The question is at which strain along [001] under uniaxial stress the density of Ga2AsP (Cm) reaches 4.72 g/cm³, within 0.01 g/cm³. I answer it with PBEsol calculations in VASP 6.6.1. Only the following settings can be run: -2, -1, 0, +1 and +2 %.

The first run, at 0 %, gives 4.78 g/cm³. The value so far is too high. Since stretching a crystal usually lowers its density, I moved to +1 %, which gave 4.75 g/cm³.

From the last two runs, a linear estimate points to about +2.0 %, so I chose +2 % as the nearest available setting. It gives 4.72 g/cm³. This value is acceptable, and I stopped the search.